Control of minimum direct gap in Si2GeN4 (Cc) by strain along [010] under uniaxial stress

Using HSE06@PBE in GPAW 26.7.0, runs at several settings of the strain along [010] under uniaxial stress are made until the minimum direct gap of Si2GeN4 (Cc) lies within 0.007 eV of 4.755 eV. Structural relaxation was done separately, with PBE, before these calculations. The available settings are limited to -0.5, 0, +0.5 and +1 %.

We start at 0 %, which gives 4.857 eV.

This lies above the target, and the direction is not yet known. The second run, at +0.5 %, gives 4.809 eV.

A straight line through the two latest runs meets the target at roughly +1.06 %. The next run is therefore at +1 %, the nearest available setting, giving 4.753 eV.

The result lies within the tolerance, so the search stops here.